Of 12 crystals of space group Cm, I want the one whose bulk modulus is 34.8 GPa, within 1.0 GPa. Calculations with PET-OMat-S+D3(BJ) in UPET are done for one candidate at a time. For each candidate, the table below lists the mean nearest-neighbour distance from earlier calculations.

```
candidate      mean nearest-neighbour distance (Å)
GeSnSb4Se8                                   2.781
ZnCd6Te6S                                    2.691
InBi2SbTe6                                   3.019
ZrHf3SeS7                                    2.549
Bi2Sb2Te3SeS2                                2.833
HfSn2SeS5                                    2.573
Ga2In4Se3S3                                  2.554
Zn3HgSe4                                     2.479
Sb4Te3Se2S                                   2.882
ScSb3Te2Se4                                  2.812
GaIn4AsP4                                    2.486
InBi2SbSe6                                   2.796
```

Among crystals of space group Cm, the mean nearest-neighbour distance and the bulk modulus have mostly moved in opposite directions in earlier results: where the mean nearest-neighbour distance is larger, the bulk modulus is usually lower. The search uses this as a guide. First candidate: GaIn4AsP4, with a bulk modulus of 64.4 GPa. Too high, so I pick InBi2SbTe6, whose mean nearest-neighbour distance is larger at 3.019 Å. Its result is 35.1 GPa. So this is the crystal that fits the target of 34.8 GPa. The search ends after two runs.